## Finding a target density for Si4SnC5 (P3m1) by varying the biaxial strain in the (0001) plane

We want to find the biaxial strain in the (0001) plane at which Si4SnC5 (P3m1) has a density of 4.188 g/cm³, allowing 0.010 g/cm³ either way. Each run is a calculation with SevenNet-l3i5 in SevenNet 0.13.0. Runs are available at -0.75, 0, +0.75 and +1.5 % and at no other settings.

The first run, at 0 %, gives 4.169 g/cm³. It helps to recall that stretching a crystal usually lowers its density. With the value too low, this points us toward −0.75 %, which gives 4.218 g/cm³. No setting reaches the target within the tolerance. The target of 4.188 g/cm³ lies between the results for the neighbouring settings −0.75 % and 0 %, but neither result is close enough. The closest is 0 %, with 4.169 g/cm³. A straight line between the two results reaches the target at about −0.29 %.